The task is to find the thickness of a film with (11-20) faces at which GaInAs2 (R3m) has an ionisation energy of 4.856 eV, within 0.006 eV. The calculations use PBEsol+D3 in SIESTA. All calculations start from structures relaxed with r2SCAN. Runs are possible only at 6.2, 8.3, 10.4 and 12.5 Å.

The search begins at 6.2 Å, which gives 4.968 eV.
At the extreme setting of the first run, the value is too high. This leaves settings on one side only. The search moves to 10.4 Å. It gives 4.853 eV.
This lies within the tolerance. The search ends after two runs.